Screening crystals that contain titanium for a target formation energy

Which of 11 crystals that contain titanium has a formation energy of -0.507 eV/atom, within 0.070 eV/atom? The formation energy is calculated with MACE-MPA-0 in MACE 0.3.16 for one candidate at a time.

For each candidate, the mean nearest-neighbour distance is already available from earlier calculations. Values are listed below.

```
candidate   structure  mean nearest-neighbour distance (Å)
Ti2Mo5           C2/m                                2.713
TiCo          WC type                                2.561
Ti3TaSi4         Pmmm                                2.590
Hf5TiN6          C2/m                                2.240
HfTiCrN3         I4mm                                2.050
TiCoPt2Si4         Pm                                2.392
TiVCN             R3m                                2.085
CaLa2TiO6         R-3                                2.093
Ti5Sn3       P6_3/mcm                                2.751
TiHgPt2       Heusler                                2.819
Ti2ZnPd        P4/mmm                                2.734
```

Guide for the choice: in earlier results on crystals that contain titanium, those with a larger mean nearest-neighbour distance mostly had a higher formation energy.

Candidate 1, Ti5Sn3: formation energy -0.353 eV/atom.

Too high. Next is Ti2Mo5, with the smaller mean nearest-neighbour distance of 2.713 Å, giving -0.117 eV/atom.

The result for Ti2Mo5 moved away from the target, against the rule of thumb. Mean nearest-neighbour distance is not all that counts. The search continues. A candidate with a smaller mean nearest-neighbour distance should bring the value down. The next one is Ti3TaSi4, whose mean nearest-neighbour distance is 2.590 Å, and it gives -0.460 eV/atom.

This is the crystal that was sought. The search ends.